The aim is to find the pressure at which SiGeO4 (P321) has a lattice parameter c of 8.89 Å to within 0.01 Å, using PBEsol in Quantum ESPRESSO 7.5. We can carry out calculations at 0, 3, 6 and 9 GPa, and at no other settings.

We started at 0 GPa, which gives 8.92 Å. At this stage the value is too high. Given that pressure usually shortens the lattice parameters, the next setting is 6 GPa, at 8.85 Å. A straight line through the last two runs reaches the target at about 2.6 GPa. The nearest available setting is 3 GPa, which gives 8.88 Å. That is within the tolerance of the target, so the search stops here.